Which of 9 crystals of space group P31m has a formation energy of −0.47 eV/atom, to within 0.02 eV/atom? The formation energy is calculated for one candidate after another with AM05 in SIESTA 5.4.2.

Listed here is volume per atom for the candidates, as found in earlier calculations.

| candidate | volume per atom (Å³) |
|---|---|
| ScAl2In3N6 | 13.6 |
| Mg3Zn3Te5Se | 29.7 |
| Zn5CdTe6 | 29.9 |
| ZnCd5Te6 | 33.8 |
| Zn3Hg3TeSe2S3 | 24.7 |
| Cd3Hg3TeSe2S3 | 27.5 |
| Hg3Pb3TeSe2S3 | 31.8 |
| Zn6Te3Se2S | 25.4 |
| Mg3Zn3TeSe5 | 25.6 |

The choice of candidates draws on earlier results for crystals of space group P31m, in which those with a larger volume per atom mostly show a higher formation energy.

The search begins with Zn5CdTe6, which gives −0.28 eV/atom. Since the result is too high, Zn3Hg3TeSe2S3 is chosen next for its smaller volume per atom of 24.7 Å³, and it gives −0.47 eV/atom. The search is complete after two runs, since this crystal meets the target.